My goal was a mean nearest-neighbour distance of 2.5349 Å for TiPt2Se6 (P-3m1), within 0.0003 Å, by adjusting the strain along [1-100] under uniaxial stress. I did the calculations in VASP 6.6.1 at the PBE+D3(BJ) level. Runs are possible only at -1.2, 0, +1.2 and +2.4 %.

I began with 0 %, which gave 2.5335 Å. The last result was too low, and since stretching a crystal usually moves its atoms apart, +1.2 % was the sensible next setting. That run gave 2.5340 Å.

The last two runs, joined by a straight line, point to about +3.4 %. I went with +2.4 %, the closest I could do, which gave 2.5347 Å. This is close enough to 2.5349 Å, and the search ended with that run.